# Sr2InCu3O7 (Pmmm): the strain along [001] under uniaxial stress that gives the wanted density

The strain along [001] under uniaxial stress at which the density of Sr2InCu3O7 (Pmmm) reaches 6.02 g/cm³, within 0.01 g/cm³, is sought by calculations with PBE in the unnamed plane-wave code. No settings other than -1, 0, +1 and +2 % were considered in the runs.

A first run at 0 % gives 5.98 g/cm³.

It is known that stretching a crystal usually lowers its density. As the current value is too low, −1 % is run next and gives 6.02 g/cm³.

The target is thus met within the tolerance after two runs.